Finding the strain along [111] under uniaxial stress that gives WO3 (ReO3 type) the wanted transverse strain

The task is to find the strain along [111] under uniaxial stress at which the transverse strain of WO3 (ReO3 type) reaches -0.4 %, within 0.1 %. We answer this with PBEsol calculations in VASP. The available settings are -2.4, -1.2, +1.2 and +2.4 %. Nothing in between can be computed.

We start at -2.4 % and get 0.9 %. We know that a crystal that is stretched in one direction usually shrinks across it. With the current value too high, that points towards +1.2 %, and the run there gives -0.4 %. This is within the tolerance of the target, so the search stops here.